I look for a formation energy of −1.6549 eV/atom, within 0.0800 eV/atom, among 8 crystals of four elements. The calculations are done with PBE in VASP 6.6.1, one crystal at a time. For each candidate the mean nearest-neighbour distance is already available from earlier calculations. I list them here.

```
candidate           mean nearest-neighbour distance (Å)
Sr2FePtO6 (P4/mmm)                                2.111
In2AgSn2Sb (P-6m2)                                3.055
ZrMnOsW (I-4m2)                                   2.732
LaMnCrGe2 (I-4m2)                                 2.627
LaGa2BiO6 (P-3m1)                                 2.037
MgPb2TeO6 (Fm-3m)                                 2.142
Sr5SbP2O12 (P2/m)                                 1.972
SiGe2Sn3C6 (Cm)                                   1.993
```

For crystals of four elements, I know from earlier results that the formation energy mostly rises with the mean nearest-neighbour distance. Where I need a higher formation energy, I pick a candidate whose mean nearest-neighbour distance is larger.

I start with Sr5SbP2O12, whose formation energy comes out at −2.3248 eV/atom.

That is too low, so I turn to a crystal with a larger mean nearest-neighbour distance: MgPb2TeO6, at 2.142 Å. It gives −1.4596 eV/atom.

Drawing a straight line through the two latest points, I expect the target at a mean nearest-neighbour distance of about 2.104 Å. I take Sr2FePtO6, at 2.111 Å, the nearest one left, and obtain −1.6507 eV/atom.

This is near enough to −1.6549 eV/atom, and I take this crystal as the one sought.